Worked exercise: using PBEsol in VASP, determine the biaxial strain in the (110) plane for which the density of Ta3Nb2Ru5 (P4/mmm) equals 13.535 g/cm³ to within 0.020 g/cm³. Runs are available at -3, -2, -1 and 0 % only, so the answer must be sought among these settings.

At 0 % the calculation gives 13.201 g/cm³.

It is known that stretching a crystal usually lowers its density. With the present result too low, that points us towards -2 %, and the calculation there gives 13.411 g/cm³.

A straight line through the last two runs reaches the target at about -3.2 %. The nearest available setting is -3 %, which gives 13.529 g/cm³.

This meets the target of 13.535 g/cm³ within the tolerance, and the search ends after three runs.